Determination of the strain along [0001] under uniaxial stress that sets the volume per atom of Ga2InN3 (R3)

Target: a volume per atom of 12.818 Å³ for Ga2InN3 (R3), within 0.008 Å³. Parameter: strain along [0001] under uniaxial stress. Method: r2SCAN in VASP. Settings other than -0.8, 0, +0.8 and +1.6 % cannot be run.

The first run, at 0 %, gives 12.765 Å³. So far the value is too low. It is known that stretching a crystal usually gives it more volume. The next setting is therefore +1.6 %, which gives 12.878 Å³.

The linear estimate is +0.75 %. The next run is therefore at +0.8 %, and it gives 12.820 Å³. The result is within the tolerance, so no further runs are needed. Total: three runs.